# Screening crystals of three elements for a target phonon-limited resistivity at 300 K

Here is how I searched 12 crystals of three elements for a phonon-limited resistivity at 300 K of 59.22 μΩ cm, within 2.00 μΩ cm. The runs used PBEsol in the unnamed code, one candidate at a time. Earlier calculations give the Drude plasma energy for each candidate:

```
candidate	structure	Drude plasma energy (eV)
Ti2AsC	R-3m	4.4
PdRuGe	half-Heusler	6.0
PtWGe2	Heusler	5.1
TaMoSi	Fmmm	4.0
InNi2Cu	I4/mmm	6.0
PtRhIr2	I4/mmm	8.7
AlNiCu2	P4/mmm	6.4
La3YN	Pm-3m	4.3
TiCu4Ag	F-43m	3.6
TiVB2	P4/mmm	6.0
NiIrRu2	P3m1	6.7
LaRuSi3	I4mm	4.2
```

Among crystals of three elements, a higher Drude plasma energy mostly goes with a lower phonon-limited resistivity at 300 K. That guides the choice here.

First up was InNi2Cu. The result was 4.44 μΩ cm. That falls short. A crystal with a lower Drude plasma energy should help, so I ran TiCu4Ag, whose Drude plasma energy is 3.6 eV. It gave 58.32 μΩ cm. That matches 59.22 μΩ cm within the tolerance. This is the one. It took two runs.